## Searching crystals of space group P-6m2 for a given minimum optical phonon frequency

Out of 11 crystals of space group P-6m2, we want the one with a minimum optical phonon frequency of 60.8 cm⁻¹, within 2.0 cm⁻¹. Candidates are calculated in turn with HSE06, using the unnamed plane-wave code. We already have the volume per atom for all candidates from earlier calculations. Here they are.

| candidate | volume per atom (Å³) |
|---|---|
| Sr2NiCuAs2 | 22.046 |
| LaAlGa | 24.646 |
| VRuGe | 13.724 |
| Nb4Se3S | 17.000 |
| W3Mo2C5 | 10.224 |
| V2W3C5 | 9.807 |
| TaNi6Si4 | 11.647 |
| Ti3MoN4 | 9.580 |
| NbRuGe | 15.132 |
| ZrNi6Si4 | 11.963 |
| Sr2NiCuSb2 | 25.852 |

Among crystals of space group P-6m2, a larger volume per atom has mostly gone with a lower minimum optical phonon frequency in earlier results. That guides which candidate we try.

For W3Mo2C5, the first candidate, the minimum optical phonon frequency is 104.1 cm⁻¹. Above the target, so a larger volume per atom is next: NbRuGe with 15.132 Å³. Result: 123.8 cm⁻¹. The result for NbRuGe moved away from the target, against the rule of thumb, so volume per atom is not all that counts. We continue. Since that is too high, we choose Sr2NiCuAs2, with a larger volume per atom of 22.046 Å³, and obtain 75.7 cm⁻¹. A linear estimate through the last two points suggests a volume per atom near 24.188 Å³. LaAlGa, with 24.646 Å³, is the nearest candidate left, and it gives 84.8 cm⁻¹. Against the rule of thumb, LaAlGa landed further from the target. The volume per atom clearly is not the whole story, so we keep going. Since that is too high, we choose Sr2NiCuSb2, with a larger volume per atom of 25.852 Å³, and obtain 61.4 cm⁻¹. This is the crystal we were after, found after five runs.